Which of 12 crystals of space group P6_3mc has a maximum zone-centre phonon frequency without LO shift of 691 cm⁻¹, within 20 cm⁻¹? The maximum zone-centre phonon frequency without LO shift is calculated with PET-OMat-S in UPET 0.3.1, one candidate at a time. Earlier calculations give the bulk modulus of each candidate, listed in the table below.

```
candidate,bulk modulus (GPa)
ZnHgS2,57.9
TiRuWC,243.4
VAlC2,156.6
ScGa2N3,149.0
HfTaFe4,109.7
TaGaC2,151.9
AlGaInP3,70.2
LiFeN,74.7
AlGaInSb3,42.5
CaCuBi,46.5
Ga2InSb3,40.1
RuBC,304.6
```

In earlier results for crystals of space group P6_3mc, crystals with a higher bulk modulus mostly show a higher maximum zone-centre phonon frequency without LO shift. That is the rule used here to select candidates.

We start with VAlC2. Its maximum zone-centre phonon frequency without LO shift comes out as 859 cm⁻¹. With the value above the target, HfTaFe4 is chosen for its lower bulk modulus of 109.7 GPa. It yields 332 cm⁻¹. Next, a linear estimate from the last two results gives a bulk modulus of about 141.6 GPa, so ScGa2N3 (149.0 GPa) is calculated. It gives 682 cm⁻¹. The search among the candidates therefore ends with this crystal, whose result lies within the tolerance.